This section records a search for the thickness of a film with (11-20) faces at which the ionisation energy of NaBeAs (P6_3/mmc) equals 4.68 eV to within 0.02 eV. All runs used r2SCAN in GPAW. My runs can be set up at 3.8, 5.7, 7.6 and 9.6 Å and nowhere else.

At 7.6 Å, the first run gives 4.76 eV.

This is above the target. To learn which way to go, I made a second run at 3.8 Å and obtained 4.33 eV.

The target lies between the results at 3.8 Å and 7.6 Å, so I ran 5.7 Å, which lies between them. It gives 4.67 eV.

The result meets the target of 4.68 eV within the tolerance, so the search ends after three runs.